The band gap of 14 crystals of space group Cm is not yet known. One with 3.36 eV, within 0.10 eV, is wanted. They are calculated one at a time with PBEsol in GPAW. All calculations start from structures relaxed with PBE. The candidates and their known mean atomic mass are as follows:

| candidate | mean atomic mass (u) |
|---|---|
| YAlGaN3 | 38 |
| Hf2TiPb3O9 | 78 |
| Y2ScAlO6 | 35 |
| AlGa2InP4 | 51 |
| GaAl3N4 | 26 |
| Al6Sb3AsP2 | 55 |
| Ga2B3As2N3 | 36 |
| GaIn4As4P | 86 |
| YScGa2N4 | 41 |
| AlIn3O6 | 47 |
| Ga8As7P | 70 |
| Y3Al3In2N8 | 43 |
| Al3Ga3Bi2Sb3As | 96 |
| Ga3InN4 | 48 |

The candidates are crystals of space group Cm. In earlier results for such crystals, a higher mean atomic mass mostly went with a smaller band gap. This rule guides the search. YAlGaN3 goes first and gives 2.34 eV. The value is too low. So the next pick is GaAl3N4, whose mean atomic mass is lower, at 26 u. It gives 3.33 eV. This is the crystal that was sought. The search ends.